Calculations with PET-OMAD-S in UPET are used to find the thickness of a film with (110) faces at which the mean nearest-neighbour distance of TaMo (CsCl type) equals 2.7364 Å within 0.0040 Å. The choice is limited to 4.5, 9, 13.6 and 18.1 Å, since calculations are possible at these settings and at no others.

At 4.5 Å, the first calculation gives 2.6204 Å.

Since the first run already used an end setting and fell short, the remaining candidates all lie on one side of it. Of these, 9 Å was tried next and gave 2.7075 Å.

Still short of the target in the right direction, the search continues at 18.1 Å. It gives 2.7349 Å.

That result is within the tolerance, and the search stops after three runs.

Each run mentioned above appears in the table below, listed in the order it was made.

| thickness (Å) | mean nearest-neighbour distance (Å) |
|---|---|
| 4.5 | 2.6204 |
| 9 | 2.7075 |
| 18.1 | 2.7349 |